Calculations with HSE06+D3 in VASP 6.6.1 were used to determine the pressure at which CSO (R3m) attains a lattice parameter a of 5.6647 Å, within 0.0400 Å. Within this study, runs can be made at 0, 1.5, 3 and 4.5 GPa and at no other setting.

A first calculation at 0 GPa results in 6.3569 Å. At this stage the result was too high. It is known that pressure usually shortens the lattice parameters, so 1.5 GPa was chosen next, giving 5.9070 Å.

At 3 GPa, the setting closest to the linear estimate of 2.3 GPa, the result is 5.6872 Å. With 5.6872 Å at 3 GPa, the search ends after three runs.

A full record of the runs, kept in the order of execution, is given in the table below.

| pressure (GPa) | a (Å) |
|---|---|
| 0 | 6.3569 |
| 1.5 | 5.9070 |
| 3 | 5.6872 |